## Tuning the maximum zone-centre vibration frequency of PtAs2 (Pa-3) by share of Pt replaced by Pd

Problem: for PtAs2 (Pa-3), which share of Pt replaced by Pd brings the maximum zone-centre vibration frequency to 270.84 cm⁻¹ within 1.00 cm⁻¹? Each trial is a PBEsol calculation in VASP. Runs are possible only at 0, 25, 50, 75 and 100 %.

We begin at 0 % and obtain 281.20 cm⁻¹.

An end setting was used first and its value is too high. Only one side is left to search, and 50 % comes next, with 275.23 cm⁻¹.

Not far enough yet. The next run, further along at 100 %, gives 259.04 cm⁻¹.

Drawing a straight line through the last two points puts the target near 64 %. We run the nearest setting, 75 %, and get 267.87 cm⁻¹.

The search ends without a match: 50 % and 75 % are neighbouring settings whose results bracket 270.84 cm⁻¹, yet both miss the tolerance. Closest is 75 % (267.87 cm⁻¹). Linear interpolation places 270.84 cm⁻¹ at about 65 %.